## Search among crystals of space group Cm for a given band gap

Using PBE in VASP 6.6.1, candidates from 12 crystals of space group Cm are calculated one after another until one has a band gap of 0.9 eV, within 0.1 eV.

Known formation energy of the candidates, from earlier calculations, is listed below.

| candidate | formation energy (eV/atom) |
|---|---|
| Si6Ge5C | 0.17 |
| Tl3AsSeS2 | -0.31 |
| In3Sb2As | -0.15 |
| K2Na3Ag3Se4 | -0.75 |
| Zn2Cd3HgS6 | -0.58 |
| ZrTi2Nb2N5 | -1.44 |
| AlGa5Sb5P | -0.18 |
| LaYO3 | -3.48 |
| MnHgS2 | -0.35 |
| Al3Ga2Sb2As2P | -0.30 |
| Si6Ge5Sn | 0.05 |
| ScAlGa4As6 | -0.42 |

Earlier results show a pattern for crystals of space group Cm. Those with a higher formation energy mostly have a smaller band gap, which guides the next pick.

1. The first candidate is Si6Ge5C. Its band gap comes out at 0.0 eV.
2. Too low, so next is K2Na3Ag3Se4, with its lower formation energy (-0.75 eV/atom). It comes out at 0.9 eV.

The match to 0.9 eV identifies this crystal as the one sought. Two runs were made in all.